Sought here is the biaxial strain in the (0001) plane at which Be3Cd3Se5S (P3m1) attains a mean nearest-neighbour distance of 2.2975 Å, within 0.0010 Å, as calculated with PET-MAD-S 1.6+D3(BJ) in UPET. Calculations can only be run at -4.5, -3, -1.5 and 0 %.

At 0 %, the first run gives 2.3200 Å. Because stretching a crystal usually moves its atoms apart, a value that is too high calls for a move toward -1.5 %. The run there gives 2.3124 Å.

According to a straight line through the last two runs, about -4.4 % should meet the target. The run at -4.5 %, the closest setting, gives 2.2973 Å. Since the result falls within the tolerance of the target, the search ends.